The aim here is to find the biaxial strain in its plane at which AlCl3 (single layer) attains a minimum direct gap of 5.371 eV, to within 0.008 eV. The answer comes from calculations with PBE, run in VASP. Within this study, a crystal can be computed at 0, +1, +2 and +3 % only.

A first calculation at 0 % yields 5.537 eV.

Since the first run already used an extreme setting and its result came out too high, there was no choice about the direction of the next step. That step was +2 %, with a result of 5.494 eV.

That moved in the right direction, though not sufficiently. Continuing to +3 % yields 5.375 eV.

The result falls within the tolerance, which concludes the search.